Among 11 films with (11-20) faces, we search for a surface energy of 1.97 J/m², with a tolerance of 0.06 J/m². The surface energy is calculated for one candidate after another, with PET-OMAD-S in UPET.

We already have the mean nearest-neighbour distance for each candidate from earlier calculations. Here they are.

```json
[
  {"candidate": "NbP(11-20)", "crystal structure": "WC type", "film": "9.9 Å", "mean nearest-neighbour distance (Å)": 2.49},
  {"candidate": "Ga3In2As5(11-20)", "crystal structure": "R3m", "film": "6.2 Å", "mean nearest-neighbour distance (Å)": 2.48},
  {"candidate": "AlInSbP(11-20)", "crystal structure": "R3m", "film": "8.4 Å", "mean nearest-neighbour distance (Å)": 2.50},
  {"candidate": "Si2GeC(11-20)", "crystal structure": "P3m1", "film": "6.8 Å", "mean nearest-neighbour distance (Å)": 1.99},
  {"candidate": "NbSiC2(11-20)", "crystal structure": "R3m", "film": "4.8 Å", "mean nearest-neighbour distance (Å)": 1.89},
  {"candidate": "HfMoN2(11-20)", "crystal structure": "P-6m2", "film": "6.0 Å", "mean nearest-neighbour distance (Å)": 2.09},
  {"candidate": "AlB3As2P2(11-20)", "crystal structure": "R3m", "film": "3.4 Å", "mean nearest-neighbour distance (Å)": 1.95},
  {"candidate": "BaSi2(11-20)", "crystal structure": "CdI2 type", "film": "12.2 Å", "mean nearest-neighbour distance (Å)": 2.71},
  {"candidate": "AlGa3SbAs3(11-20)", "crystal structure": "P3m1", "film": "8.3 Å", "mean nearest-neighbour distance (Å)": 2.45},
  {"candidate": "AlGa2In2As5(11-20)", "crystal structure": "R3m", "film": "6.3 Å", "mean nearest-neighbour distance (Å)": 2.50},
  {"candidate": "Sc2CuGeN4(11-20)", "crystal structure": "P-6m2", "film": "5.1 Å", "mean nearest-neighbour distance (Å)": 1.92}
]
```

I used a trend from earlier results for films with (11-20) faces. In these, a larger mean nearest-neighbour distance mostly comes with a lower surface energy.

First we calculate AlInSbP(11-20). It gives 0.42 J/m². Since the result is too low, we look for a smaller mean nearest-neighbour distance. NbSiC2(11-20) has 1.89 Å. Its result is 2.00 J/m². This is within the tolerance of the target. So this is the crystal we were looking for.